## The density of SiGeN2 (R3m) as a function of biaxial strain in the (0001) plane

For SiGeN2 (R3m), the biaxial strain in the (0001) plane is sought at which the density equals 4.254 g/cm³ to within 0.020 g/cm³. The calculations employ LDA and were run in SIESTA. Only the settings -2, -1, 0, +1 and +2 % are open to calculation in the present work.

The initial run was made at 0 % and produced 4.143 g/cm³. The value obtained so far is too low. Since stretching a crystal usually lowers its density, the next run was made at −2 %, which gives 4.300 g/cm³. A straight line through the last two runs reaches the target at about −1.4 %. The nearest available setting is −1 %, which gave 4.221 g/cm³. Between the neighbouring settings −2 % and −1 % the result passes the target of 4.254 g/cm³, yet neither setting lies within the tolerance. The nearest result is that of −1 %, namely 4.221 g/cm³. Interpolating linearly, the target would be reached at roughly −1.4 %.